**Finding the strain along [001] under uniaxial stress at which Li2Te (antifluorite) reached a chosen volume per atom**

Using revPBE+D3 in SIESTA, we searched for the strain along [001] under uniaxial stress at which the volume per atom of Li2Te (antifluorite) came to 21.62 Å³, within 0.02 Å³. Runs were possible only at the settings -4.5, -3, -1.5 and 0 %, so the calculations were limited to these values.

The search began at 0 %, with a result of 22.04 Å³. At this point the value was too high. From physics, stretching a crystal usually gives it more volume. Following this, −3 % was run next and gave 21.72 Å³. A linear estimate based on the last two runs gave about −3.9 %. The run at the nearest available setting, −4.5 %, gave 21.62 Å³. Since this lay within the tolerance, no further runs were needed, and three runs had been made in total.